We screen 9 crystals with the rock-salt structure for a volume per atom of 50.967 Å³, with a tolerance of 1.000 Å³. Each calculation uses PBE+D3 in SIESTA and treats a single candidate. We list the candidates together with their known mean atomic masses.

```json
[
  {"candidate": "LiI", "mean atomic mass (u)": 66.9},
  {"candidate": "RbF", "mean atomic mass (u)": 52.2},
  {"candidate": "CaSe", "mean atomic mass (u)": 59.5},
  {"candidate": "SrSe", "mean atomic mass (u)": 83.3},
  {"candidate": "RbBr", "mean atomic mass (u)": 82.7},
  {"candidate": "LiF", "mean atomic mass (u)": 13.0},
  {"candidate": "BaS", "mean atomic mass (u)": 84.7},
  {"candidate": "RbI", "mean atomic mass (u)": 106.2},
  {"candidate": "ZnO", "mean atomic mass (u)": 40.7}
]
```

In earlier results for crystals with the rock-salt structure, a higher mean atomic mass usually accompanies a larger volume per atom. Candidates are chosen with this in mind. The search begins with BaS. Its volume per atom is 32.837 Å³. This falls short of the target. The next candidate has a higher mean atomic mass. We choose RbI, with 106.2 u, which yields 50.778 Å³. The target, 50.967 Å³, is thus met by this crystal. In total the search took two runs.